The task is to find one of 11 crystals that contain niobium whose density of states near the Fermi level is 0.785 states/eV per atom, within 0.040 states/eV per atom. The density of states near the Fermi level is obtained from calculations with revPBE in GPAW, made for a single candidate at a time. For each of the candidates, the mean nearest-neighbour distance has been determined in previous calculations. The values are as follows.

| candidate | structure | mean nearest-neighbour distance (Å) |
|---|---|---|
| NbP | zinc blende | 2.43 |
| Nb3Sn | Cu3Au type | 3.00 |
| NbSi | Cmmm | 2.61 |
| Ta2Nb | P-3m1 | 2.86 |
| TaNbN | P3m1 | 2.18 |
| NbAl2 | fluorite | 2.72 |
| NbAs | rock salt | 2.65 |
| TaNb3 | Fm-3m | 2.88 |
| TiNbRh4 | F-43m | 2.71 |
| NbP | rock salt | 2.54 |
| BaNbO3 | cubic perovskite | 2.24 |

In earlier results for crystals that contain niobium, the mean nearest-neighbour distance and the density of states near the Fermi level have mostly risen together, so that a larger mean nearest-neighbour distance points to a higher density of states near the Fermi level. This serves as a guide for the search. We begin with Nb3Sn, for which the calculation gives 1.045 states/eV per atom. Being too high, this points towards a smaller mean nearest-neighbour distance. The candidate Ta2Nb, with a mean nearest-neighbour distance of 2.86 Å, gives 1.362 states/eV per atom. The result for Ta2Nb departs from the target, against the rule of thumb, which makes clear that the mean nearest-neighbour distance is not all that counts. The search proceeds nonetheless. To bring the result down, a crystal with a smaller mean nearest-neighbour distance is chosen, namely NbP (rock salt) at 2.54 Å, and it yields 0.768 states/eV per atom. With this value inside the tolerance, the crystal in question has been found.